**Determination of the biaxial strain in the (010) plane at which Si5Ge6Sn (C2) attains a specified volume per atom**

At what biaxial strain in the (010) plane does the volume per atom of Si5Ge6Sn (C2) reach 22.6 Å³, within 0.1 Å³? Calculations with PBE in VASP 6.6.1 are used to answer this. Runs can be performed only at -2, -1, 0, +1 and +2 %.

The first calculation, at 0 %, yields 23.3 Å³. The last value was too high, and stretching a crystal usually gives it more volume. Accordingly, -1 % is tried next and yields 23.0 Å³. A linear estimate from the last two results places the target near -2.3 %. The closest setting that can be used is -2 %, which yields 22.7 Å³. That result lies within the tolerance, and the search is complete.